For AlIn3As2P2 (Cm), the question is which biaxial strain in the (001) plane gives a mean nearest-neighbour distance of 2.4895 Å within 0.0020 Å. It is answered with PET-OMat-S calculations, run in UPET. Only the settings -2, -1, 0, +1 and +2 % are available for runs.

The first run, at 0 %, gives 2.5098 Å. Here the value is too high, and stretching a crystal usually moves its atoms apart. This points to -1 % as the next setting, which yields 2.4999 Å.

A linear estimate from the last two results places the target near -2.1 %, so the next run is at -2 %, the closest setting. It gives 2.4905 Å. The result lies within the tolerance, and the search stops here.